# Search among crystals that contain iron for a given density of states near the Fermi level

We screen 15 crystals that contain iron for a density of states near the Fermi level of 0.784 states/eV per atom, within 0.020 states/eV per atom, calculating one candidate after another with TPSS in VASP 6.6.1. The underlying structures come from a prior relaxation with PBEsol. The table lists the known mean atomic mass of every candidate.

```
candidate,mean atomic mass (u)
FeRuBi2O6 (C2/m),67.1
FeCoNiPd (Pmmm),70.0
Fe2CoNi (Pmmm),57.3
FeCoNiPt (Pmmm),92.1
LaFeO3 (cubic perovskite),48.6
SrZrFe2O6 (P4/mmm),38.7
V2CrFe (P4/mmm),52.4
LaFeO3 (Imma),48.6
Fe2Pd3Pt3 (P4mm),127.0
FeCo3 (Pmm2),58.2
Fe2GeP (P-6m2),53.8
ScNbFe2Mo2 (Imm2),73.6
CaFe2AsP (I4mm),51.5
Lu2AlFeO6 (I4/m),52.9
La2AlFeO6 (R-3),45.7
```

The choice is guided by earlier results for crystals that contain iron: where the mean atomic mass is higher, the density of states near the Fermi level is mostly higher as well.

The first candidate is CaFe2AsP, with a density of states near the Fermi level of 0.441 states/eV per atom.

The result is too low. Next is FeCoNiPt, whose mean atomic mass is higher (92.1 u), giving 0.565 states/eV per atom.

Too low, so we move to a higher mean atomic mass: Fe2Pd3Pt3, with 127.0 u, gives 0.937 states/eV per atom.

After three runs, the search ends without a match. The results so far and the rule guiding the search place the wanted mean atomic mass between 92.1 u and 127.0 u, and no untried candidate falls in that range. The closest result was that of Fe2Pd3Pt3, at 0.937 states/eV per atom.